We ask at which biaxial strain in the (11-20) plane the Fermi velocity of Ti2SiN (R-3m) reaches 3.97 ×10⁵ m/s within 0.01 ×10⁵ m/s, and answer this with PBE calculations in Quantum ESPRESSO. We compute this quantity only at 0, +0.75, +1.5 and +2.25 %.

Starting at 0 %, we obtain a value of 4.00 ×10⁵ m/s. Because the first run sits at an extreme setting and its value exceeds the target, every remaining candidate lies on one side. The next run uses +1.5 % and yields 3.95 ×10⁵ m/s. From a linear estimate, the target lies at about +0.90 %. The nearest setting we can use is +0.75 %, and it yields 3.97 ×10⁵ m/s. With this value inside the tolerance around the target of 3.97 ×10⁵ m/s, the search concludes.